## Locating a wanted Debye temperature among crystals of space group R3m that contain oxygen

Among 8 crystals of space group R3m that contain oxygen, the aim is to find a crystal with a Debye temperature of 276.5 K, within 10.0 K. The calculations use PBE in CP2K and treat one candidate at a time. The following table lists the candidates and their mean atomic masses, which are already known.

| candidate | mean atomic mass (u) |
|---|---|
| YZnGaO4 | 41 |
| YAlO3 | 33 |
| AlInCdO4 | 45 |
| BaTiO3 | 47 |
| ScAlO3 | 24 |
| ZnCdO2 | 52 |
| AlInO3 | 38 |
| BaSrSO | 68 |

Since earlier results for crystals of space group R3m that contain oxygen show that those with a higher mean atomic mass mostly have a lower Debye temperature, the mean atomic mass of each candidate offered a guide to where its Debye temperature would lie.

Starting with YAlO3, the calculation gives 598.6 K. With the value too high, a candidate with a higher mean atomic mass follows. BaTiO3, whose mean atomic mass is 47 u, gives 380.2 K. A straight line through the last two results puts the target at a mean atomic mass of about 54 u. Of the candidates left, ZnCdO2 comes nearest (52 u), and it gives 279.5 K. With this, the search has found the crystal it was looking for after three runs.